Target: a surface energy of 1.45 J/m² (within 0.05 J/m²) among 14 films with (11-20) faces. Candidates are calculated one at a time with SevenNet-l3i5+D3(BJ) using SevenNet.

Earlier calculations give the mean nearest-neighbour distance of each candidate, listed below.

| candidate | crystal structure | film | mean nearest-neighbour distance (Å) |
|---|---|---|---|
| AlInCdO4(11-20) | R3m | 5.0 Å | 1.96 |
| RbSbF6(11-20) | R-3 | 3.9 Å | 2.02 |
| GaAlP2(11-20) | R3m | 7.8 Å | 2.33 |
| MgSiO3(11-20) | R3c | 7.3 Å | 1.73 |
| MgZnO2(11-20) | R-3m | 6.0 Å | 2.02 |
| GaInS3(11-20) | R3c | 12.7 Å | 2.31 |
| BeCdHgTe3(11-20) | P3m1 | 8.9 Å | 2.60 |
| ScZnInO4(11-20) | R3m | 5.2 Å | 1.99 |
| ZnSiN2(11-20) | R3m | 6.1 Å | 1.76 |
| In2AsP(11-20) | R3m | 6.4 Å | 2.58 |
| ZrZnO3(11-20) | R3c | 7.9 Å | 1.99 |
| Zn4Se3S(11-20) | R3m | 5.9 Å | 2.37 |
| CdAs2O6(11-20) | P-31m | 4.9 Å | 1.81 |
| Li2TaNbO6(11-20) | R-3 | 10.3 Å | 1.91 |

The candidates are films with (11-20) faces. Earlier results for films with (11-20) faces indicate that a larger mean nearest-neighbour distance mostly comes with a lower surface energy, and this guides which candidate is tried.

A first calculation for CdAs2O6(11-20) yields 0.97 J/m². Too low: the search moves to a smaller mean nearest-neighbour distance, choosing MgSiO3(11-20) (1.73 Å). The result is 1.47 J/m². This crystal is the one that was looked for. No further candidates are checked.